At which pressure does the minimum direct gap of InGaZnO4 (R3m) come to 3.26 eV, give or take 0.01 eV? We answer this with HSE06 runs in the unnamed plane-wave code. The crystal structures were relaxed beforehand with r2SCAN. The available settings are limited to 0, 2.5, 5 and 10 GPa, and the answer must be sought among these.

First run at 0 GPa: 3.01 eV. Since the first run already used an extreme setting and its value was too low, the search can only move one way. 5 GPa is next and gives 3.14 eV. Drawing a straight line through the last two points puts the target near 9.6 GPa. So next is 10 GPa: 3.26 eV. That is within the tolerance, so the search stops here after three runs.